The aim is to find, among 16 crystals that contain lanthanum, one with a volume per atom of 12.32 Å³ to within 0.20 Å³. Each candidate was calculated in turn with PBE+U in VASP.

Each candidate's mean atomic mass, already known, is given below.

| candidate | mean atomic mass (u) |
|---|---|
| NaLa4MnO8 (Cmmm) | 54.40 |
| La3Cr5PbO14 (P321) | 48.17 |
| La3Co2PbO8 (Amm2) | 62.13 |
| La4CoO7 (C2/m) | 60.55 |
| Na2La2V3O10 (I4/mmm) | 37.45 |
| Sr4LaMn5O15 (C2/m) | 40.16 |
| La4MnAgO8 (Cmmm) | 60.46 |
| LaCr7O12 (C2/m) | 34.74 |
| SrLaFeO4 (Cmcm) | 49.48 |
| Sr3LaCr2O8 (Amm2) | 45.27 |
| LaCrTeO6 (P-31c) | 46.06 |
| La4Fe3O10 (I4/mmm) | 51.95 |
| SrLaCrO4 (P2_12_12_1) | 48.93 |
| LaV4Cu3O12 (C2/m) | 36.27 |
| La2VFeO6 (P2_1/c) | 48.06 |
| LaSm3Fe4O12 (Pm) | 50.27 |

The choice is guided by earlier results for crystals that contain lanthanum: in these, a higher mean atomic mass usually comes with a larger volume per atom.

First up is La4Fe3O10: its volume per atom comes out at 13.12 Å³.

Too high. A lower mean atomic mass should help, so La2VFeO6 (48.06 u) comes next, giving 12.55 Å³.

Linearly, the target should lie at a mean atomic mass of about 46.49 u. The nearest remaining crystal is LaCrTeO6 (46.06 u), which gives 13.81 Å³.

The result for LaCrTeO6 moved away from the target, against the rule of thumb, so the mean atomic mass is not all that counts. The search continues. Since the result is too high, Na2La2V3O10 comes next. Its mean atomic mass of 37.45 u is lower. The calculation gives 12.46 Å³.

This crystal matches the target of 12.32 Å³, and the search stops.